The aim is to find, among 12 crystals that contain selenium, a crystal with a minimum direct gap of 2.25 eV within 0.07 eV. Candidates are calculated one after another with HSEsol in VASP 6.6.1. All geometries had been relaxed with PBE prior to the calculations reported here.

Each candidate is listed here with its mean atomic mass, which needs no new calculation.

| candidate | structure | mean atomic mass (u) |
|---|---|---|
| Mg6Te2SeS3 | P31m | 48.0 |
| Zn4CdSe5 | I-4m2 | 76.9 |
| GePb3TeSe3 | Cm | 132.3 |
| Zn2HgSeS2 | P3m1 | 79.1 |
| Cd4Te3Se | P3m1 | 113.9 |
| InCuSe2 | I-42d | 84.1 |
| K2Li2GeSe4 | Fddd | 53.4 |
| Sn2Pb3Se3S2 | R-3m | 116.0 |
| CdHgTeSe | P3m1 | 129.9 |
| Ge5Te3SeS | Cm | 85.7 |
| GeSn2Te2Se | P3m1 | 107.4 |
| Hg2Pb3Se2S3 | R3m | 127.7 |

Earlier results for crystals that contain selenium show that those with a higher mean atomic mass mostly have a smaller minimum direct gap. This guides the choice of candidates.

We start with Hg2Pb3Se2S3, which gives 0.88 eV.

Since the value is too low, we turn to Zn2HgSeS2, with a lower mean atomic mass of 79.1 u. The result is 0.43 eV.

Contrary to the rule of thumb, Zn2HgSeS2 took the value further from the target. The mean atomic mass is clearly not all that counts, and the search continues. To bring the value up, the search moves to a lower mean atomic mass. With 48.0 u, Mg6Te2SeS3 is chosen, and it gives 2.71 eV.

A linear estimate from the last two results places the target near a mean atomic mass of 54.3 u. The closest remaining candidate is K2Li2GeSe4 (53.4 u), which yields 2.24 eV.

With this result, the search has found its crystal after four runs.